Calculations with CHGNet 0.3.0 in the chgnet package were used to find the biaxial strain in the (11-20) plane that brought the in-plane stress of NaNbS2 (P6_3/mmc) to 2.0 GPa, within 0.2 GPa. Settings available for the runs: -3, -1.5, +1.5 and +3 %. Nothing in between could be run.

The first run, at -1.5 %, gave -1.4 GPa. Result too low. Because more stretching needs more tensile stress, the search moved to +1.5 %, which returned 1.1 GPa.

Fitting a straight line to the last two runs gave about +2.6 %. The closest setting on hand, +3 %, was run next and gave 2.1 GPa. That met the target within the tolerance. The search was closed after three runs.